The goal is a density of 6.43 g/cm³ for ZrHf2TiO8 (P-4m2), give or take 0.01 g/cm³. The question is what biaxial strain in the (001) plane gets there. We use PET-OMAD-S calculations in UPET 0.3.1 to find out. Runs were possible at a fixed set of settings only. These were 0, +0.8, +1.6 and +2.4 %.

We start at 0 %. The result is 6.51 g/cm³. It is known that stretching a crystal usually lowers its density. With the value too high, the search turns to +1.6 %. The result there is 6.43 g/cm³. This is close enough to the target of 6.43 g/cm³. The search stops after two runs.